Calculations with LDA in Quantum ESPRESSO were used to find the pressure that brings the volume per atom of BeTe (zinc blende) to 19.9 Å³ within 0.1 Å³. Within this data set, the setting takes the values 0, 2, 4 and 6 GPa only.

A first run was made at 0 GPa. It gives 21.5 Å³.

The value obtained so far is too high, and pressure lowers the volume per atom. The search therefore moved to 2 GPa, where the result is 20.8 Å³.

A straight line through the last two runs reaches the target at about 4.6 GPa. The nearest available setting is 4 GPa, which gives 20.3 Å³.

Drawing a straight line through the last two points places the target at about 5.6 GPa. The run at 6 GPa, the nearest available setting, gives 19.8 Å³.

The deviation from the target of 19.9 Å³ is within the tolerance, and the search ends after four runs.